We look for the pressure that gives BeSe (zinc blende) an elastic constant C11 of 148.19 GPa, within 2.00 GPa, using PBEsol calculations in Quantum ESPRESSO. The available runs cover 0, 4, 8 and 12 GPa and nothing in between.

At 0 GPa, the first calculation yields 131.61 GPa. The search began at one boundary of the settings, where the value proved too low. Moving to the only side left, it tries 4 GPa and finds 148.17 GPa. With the target reached within the tolerance, no further runs are needed. In total the search took two runs.